Which biaxial strain in the (001) plane gives the target maximum zone-centre phonon frequency without LO shift for HfO2 (P4_2/nmc)

Using UPET 0.3.1 with PET-OMat-S, I looked for the biaxial strain in the (001) plane at which the maximum zone-centre phonon frequency without LO shift of HfO2 (P4_2/nmc) came to 660.3 cm⁻¹, allowing a deviation of 3.0 cm⁻¹. Runs were possible at -1, 0, +1 and +2 % and at no other settings.

My first run was at +2 %. It gave 623.0 cm⁻¹. The result from the first run, made at an end setting, was too low. Because no setting existed past that end, the search could only continue in one direction, and +1 % gave 636.9 cm⁻¹.

A straight line through the last two runs reached the target at about −0.7 %. The nearest available setting was −1 %, which gave 680.0 cm⁻¹. The last two runs, joined by a straight line, pointed to about −0.1 %. The closest setting I could use was 0 %, and it gave 658.5 cm⁻¹. That matched the target of 660.3 cm⁻¹ within the tolerance, so I stopped.